### Tuning the mean nearest-neighbour distance of KBr (rock salt) by share of Br replaced by H

The share of Br replaced by H at which the mean nearest-neighbour distance of KBr (rock salt) equals 3.134 Å within 0.020 Å is sought. Calculations are carried out with PBEsol in Quantum ESPRESSO 7.5. Calculations can be performed only at 0, 25, 50, 75 and 100 %.

The initial setting is 25 %, for which the calculation gives 3.208 Å. With the value too high and the direction unknown, the next run is placed at 75 %, where 3.016 Å is found. A straight line through the last two runs reaches the target at about 44 %. The nearest available setting, 50 %, is used next and gives 3.131 Å. The target is thereby met within the tolerance, so no further runs are made.